The target is a mean nearest-neighbour distance of 2.0609 Å for TiVN2 (Pmm2), within 0.0020 Å. The setting to vary is biaxial strain in the (010) plane. Each run uses PBEsol in GPAW 26.7.0. The settings at which a calculation may be performed are restricted to -1, 0, +1 and +2 %.

At 0 %, the first run yields 2.0717 Å. So far the result was too high. It is known that stretching a crystal usually moves its atoms apart. That pointed to -1 % as the next setting. The run gave 2.0595 Å. The result 2.0595 Å at -1 % is close enough to 2.0609 Å. It took two runs to get there. For exactly 2.0609 Å, interpolation between the runs gives about -0.89 %.